# Searching among crystals of two elements for a chosen Debye temperature

We want a crystal with a Debye temperature of 360.8 K, to within 20.0 K, from a list of 11 crystals of two elements. The calculations, with rev-vdW-DF2 in VASP, go one candidate at a time. Earlier calculations already provide the mean nearest-neighbour distance of each candidate, as listed below.

| candidate | structure | mean nearest-neighbour distance (Å) |
|---|---|---|
| RuS2 | Pa-3 | 2.2655 |
| GeSe | NiAs type | 2.8466 |
| PbSe | rock salt | 3.0847 |
| WO3 | ReO3 type | 1.9119 |
| TiZn3 | Cu3Au type | 2.7549 |
| PtRu3 | Cu3Au type | 2.7016 |
| YGa3 | Cu3Au type | 3.0057 |
| ScN | rock salt | 2.2468 |
| RuSe2 | Pa-3 | 2.4852 |
| CdSe | zinc blende | 2.6645 |
| SnS | rock salt | 2.9055 |

Earlier results for crystals of two elements show that those with a larger mean nearest-neighbour distance mostly have a lower Debye temperature. This trend guides the choice among the candidates.

1. The first candidate is PtRu3, whose Debye temperature comes out at 498.8 K.
2. The result is above the target. Turning to a crystal with a larger mean nearest-neighbour distance, we pick SnS (2.9055 Å) and get 286.6 K.
3. A straight line through the last two results puts the target at a mean nearest-neighbour distance of about 2.8342 Å. Of the candidates left, GeSe comes nearest (2.8466 Å), and it gives 277.1 K.
4. With GeSe, the value went the wrong way despite the rule of thumb. Clearly the mean nearest-neighbour distance is not the only factor, and the search continues. To bring the value up toward the target, we take TiZn3, with a smaller mean nearest-neighbour distance of 2.7549 Å. Its result is 347.0 K.

The value now falls within the accepted range around the target, so this is the crystal the search was after.